**Pressure and the lattice parameter c of WO3 (P6/mmm)**

We search for the pressure that brings the lattice parameter c of WO3 (P6/mmm) to 3.778 Å within 0.002 Å, using PBEsol in VASP. The available runs cover 0, 1.5, 3 and 6 GPa and no settings in between.

The search begins at 0 GPa, which gives 3.808 Å.

The current result is too high, and pressure usually shortens the lattice parameters. The search therefore tries 3 GPa next and obtains 3.792 Å.

A linear estimate from the last two results points to roughly 5.6 GPa, so the next run goes to 6 GPa, the closest available setting, and returns 3.777 Å.

That result meets the tolerance, and the search ends after three runs.